Searching among crystals that contain sulfur for a crystal with a chosen mean nearest-neighbour distance

The question here is which of 11 crystals that contain sulfur has a mean nearest-neighbour distance of 2.447 Å, within 0.020 Å. The mean nearest-neighbour distance is calculated for one candidate at a time with PET-OMAD-S in UPET. For all candidates the mean atomic mass is known in advance, as the following table shows.

| candidate | structure | mean atomic mass (u) |
|---|---|---|
| MgGeS3 | R-3 | 39 |
| CdCu2SnTe2S2 | Fmm2 | 85 |
| Pb3SeS2 | Immm | 127 |
| ZnPb2SeS2 | P3m1 | 104 |
| NaBiS2 | Cmmm | 74 |
| Zn3SeS2 | Cc | 57 |
| MgAl2Se2S2 | I4_1md | 43 |
| Cd4TeSeS2 | Pm | 90 |
| Cd4Se3S | Pm-3m | 90 |
| GeSnSeS | Cm | 76 |
| CaPbS2 | R-3m | 78 |

For crystals that contain sulfur, a higher mean atomic mass has mostly been found together with a larger mean nearest-neighbour distance in earlier results. The search uses this to decide which candidate to calculate next. The search starts with Cd4TeSeS2, and the calculation gives 2.572 Å. With the last result too high, NaBiS2 is chosen next for its lower mean atomic mass of 74 u. Its calculation gives 2.801 Å. Against the rule of thumb, the result for NaBiS2 lies further from the target than before, so the mean atomic mass does not account for everything. The search proceeds. Since the result lies above the target, a crystal with a lower mean atomic mass is taken next: MgGeS3, at 39 u, which gives 2.408 Å. Drawing a straight line through the two most recent results places the target near a mean atomic mass of 42 u. The nearest remaining crystal is MgAl2Se2S2, at 43 u, which yields 2.460 Å. This crystal satisfies the target within the tolerance, which ends the search after four runs.